Finding the biaxial strain in its plane that gives MoTeSe (single layer) its wanted mean nearest-neighbour distance

For MoTeSe (single layer), we search for the biaxial strain in its plane that brings the mean nearest-neighbour distance to 2.5563 Å, within 0.0020 Å. Each run uses LDA in Quantum ESPRESSO 7.5. The available runs use -2.4, -1.2, 0, +1.2 and +2.4 %, and nothing lies in between.

At +2.4 %, the first calculation yields 2.5870 Å.
The current result is too high. Since stretching a crystal usually moves its atoms apart, the next run moves to +1.2 %, which gives 2.5786 Å.
The last two runs, joined by a straight line, point to about −2.0 %. At −2.4 %, the nearest available setting, we find 2.5569 Å.
This lies within the tolerance, so the search stops after three runs.